Setting the mean nearest-neighbour distance of YCd4SbO4 (P4/mmm) by pressure

This search determines the pressure that brings the mean nearest-neighbour distance of YCd4SbO4 (P4/mmm) to 2.302 Å (tolerance 0.002 Å). Each run is a PET-OMAD-S calculation in UPET 0.3.1. Runs are available only at 0, 2.5, 5 and 7.5 GPa.

At 7.5 GPa, the starting point, the result is 2.275 Å.

The result so far is too low. Since pressure usually brings the atoms closer together, the next run uses 2.5 GPa, which gives 2.301 Å.

The search is complete after two runs, since this value is within the tolerance.